Search among crystals that contain antimony for a target band gap

The task is to pick out, from 17 crystals that contain antimony, a crystal whose band gap is 1.2 eV within 0.1 eV. Candidates are run one after another with PBE0 in VASP. These calculations use geometries relaxed earlier with PBEsol.

Each candidate's mean atomic mass, known beforehand, is listed below.

```
candidate,structure,mean atomic mass (u)
Ca3SbN,Pm-3m,51
Li3Sb,P6_3/mmc,36
Mg3Sb2,P-3m1,63
K5CuSb2,R-3m,63
YPtSb,half-Heusler,135
GaInSbAs,Pmm2,95
Al3InSb3As,Pm,79
Ta2NbSbO10,Pm,53
Al3SbP2,I-4m2,44
Al2In5SbAs6,Imm2,86
VSbO5,Pm,36
AlSb,zinc blende,74
AlIn2SbP2,Imm2,73
In3SbAs2,P3m1,103
AlGaIn2Sb4,R3m,102
TaSbO4,Cmmm,61
Al5Sb4As,Cm,70
```

Earlier results for crystals that contain antimony show that those with a higher mean atomic mass mostly have a smaller band gap. Used this to choose the next candidate.

1. Began with Al5Sb4As and got 1.8 eV.
2. That is above the target. Moved to a higher mean atomic mass with GaInSbAs, at 95 u. Result: 0.3 eV.
3. A straight line through the last two results puts the target at a mean atomic mass of about 80 u. Nearest of those left is Al3InSb3As, at 79 u, and it gives 1.6 eV.
4. Linear estimate from the last two results: target near a mean atomic mass of 84 u. Closest remaining candidate is Al2In5SbAs6 (86 u). Result: 1.2 eV.

This crystal meets the target of 1.2 eV. Search ended after four runs.